The strain along [001] under uniaxial stress at which the minimum direct gap of Cd2WMoO8 (P2) reaches 2.545 eV, within 0.006 eV, was sought by calculations at the PBE+rVV10L level with VASP 6.6.1. The accessible settings are restricted to -2.4, -1.2, 0, +1.2 and +2.4 %, and no runs are possible at any other value.

The starting point was 0 %, for which 2.519 eV was found. The first value lies below the target. To establish which way to proceed, a second run was carried out at -2.4 %. The result was 2.570 eV. A linear estimate from the two most recent runs gives about -1.2 %. Since -1.2 % is the nearest available setting, it was used. The result was 2.546 eV. This lies within the tolerance, and the search is ended.